PBEsol calculations in VASP are used to find the pressure that gives LiNbO3 (R3c) a minimum optical phonon frequency of 161 cm⁻¹. A result within 2 cm⁻¹ counts as a match. The settings that can be computed are 0, 4, 8 and 16 GPa.

The first calculation is done at 0 GPa. It gives 149 cm⁻¹. The first run sat at the edge of the available settings. It came out too low. Settings on only one side are left to try. The run with 4 GPa gives 158 cm⁻¹.

The last step went the right way but not far enough. The next run is at 8 GPa, further on. It gives 166 cm⁻¹. The results for 4 GPa and 8 GPa lie on either side of 161 cm⁻¹. These two settings are neighbours, so nothing lies between them. Neither is close enough. 4 GPa comes closest, with 158 cm⁻¹. Interpolating in a straight line gives about 5.5 GPa.